The question is which of 12 films that contain tungsten has a surface energy of 3.11 J/m², within 0.07 J/m². The surface energy is calculated with r2SCAN in VASP 6.6.1, one candidate at a time. Earlier calculations supply the mean nearest-neighbour distance of the candidates, which the table below collects.

```json
[
  {"candidate": "HfWO4(100)", "crystal structure": "P4/nmm", "film": "3.5 Å", "mean nearest-neighbour distance (Å)": 1.9784},
  {"candidate": "TaWMo(010)", "crystal structure": "Amm2", "film": "4.5 Å", "mean nearest-neighbour distance (Å)": 2.6273},
  {"candidate": "WSi2(0001)", "crystal structure": "P6_222", "film": "6.6 Å", "mean nearest-neighbour distance (Å)": 2.5148},
  {"candidate": "VWSi4(110)", "crystal structure": "C2/m", "film": "11.7 Å", "mean nearest-neighbour distance (Å)": 2.5202},
  {"candidate": "TiWO4(100)", "crystal structure": "Pmn2_1", "film": "7.1 Å", "mean nearest-neighbour distance (Å)": 1.8811},
  {"candidate": "ReW3(010)", "crystal structure": "Immm", "film": "4.4 Å", "mean nearest-neighbour distance (Å)": 2.5705},
  {"candidate": "IrW(001)", "crystal structure": "Pmma", "film": "14.4 Å", "mean nearest-neighbour distance (Å)": 2.7115},
  {"candidate": "WMo(001)", "crystal structure": "Imma", "film": "17.8 Å", "mean nearest-neighbour distance (Å)": 2.7010},
  {"candidate": "RuWO4(100)", "crystal structure": "Cmmm", "film": "13.5 Å", "mean nearest-neighbour distance (Å)": 1.9190},
  {"candidate": "TiWSi2(100)", "crystal structure": "Pmn2_1", "film": "7.9 Å", "mean nearest-neighbour distance (Å)": 2.4311},
  {"candidate": "TaWMoSi6(100)", "crystal structure": "Fmm2", "film": "9.1 Å", "mean nearest-neighbour distance (Å)": 2.5557},
  {"candidate": "WMo2C3(010)", "crystal structure": "Cm", "film": "4.3 Å", "mean nearest-neighbour distance (Å)": 2.0731}
]
```

For films that contain tungsten, earlier results show that a larger mean nearest-neighbour distance mostly goes with a higher surface energy, and this guides the choice.

1. For TiWO4(100), the first candidate, the surface energy comes out as 1.60 J/m².
2. Since the result is too low, WSi2(0001) is taken next, with its larger mean nearest-neighbour distance of 2.5148 Å. It gives 2.10 J/m².
3. The result is too low, which points to a larger mean nearest-neighbour distance. The next candidate is therefore WMo(001), with a mean nearest-neighbour distance of 2.7010 Å, and it gives 3.24 J/m².
4. Since the result lies above the target, the next candidate should have a smaller mean nearest-neighbour distance. The choice is TaWMo(010) (2.6273 Å), giving 3.08 J/m².

The result meets the target of 3.11 J/m² within the tolerance, so this is the crystal sought.